The aim here is to find, among 13 crystals of space group C2, one with a band gap of 1.5 eV to within 0.2 eV. Each candidate is calculated in turn using PBE in CP2K. We used crystal structures relaxed earlier with PBEsol.

We already know the mean atomic mass of each candidate, collected in the table below.

| candidate | mean atomic mass (u) |
|---|---|
| ZrHfTi2Si4Ge4 | 64 |
| ZrSi2O6 | 27 |
| LiAgP2S6 | 37 |
| LiAgP2Te6 | 94 |
| Tl2CuAgSn4P8 | 81 |
| LaYSi2O7 | 36 |
| Mg3Zn2HgO6 | 42 |
| Hf2Si3PbN8 | 54 |
| Mg2ZnCdW4O16 | 51 |
| ZrHfMo2N4 | 65 |
| HfTi | 113 |
| LiAgP2Se6 | 65 |
| TiWSi2Ge2 | 72 |

Earlier results for crystals of space group C2 show that those with a higher mean atomic mass mostly have a smaller band gap, which helps guide the choice here.

The first candidate is Tl2CuAgSn4P8, with a band gap of 0.0 eV.

The value falls short, so we move to ZrHfTi2Si4Ge4, with a lower mean atomic mass of 64 u, and obtain 0.0 eV.

That is too low, so we turn to a crystal with a lower mean atomic mass: Mg2ZnCdW4O16, whose mean atomic mass is 51 u. It gives 3.1 eV.

A straight line through the last two results puts the target at a mean atomic mass of about 58 u. Of the remaining candidates, Hf2Si3PbN8 (54 u) comes closest, and it gives 1.6 eV.

This is the crystal we were looking for, so the search stops here.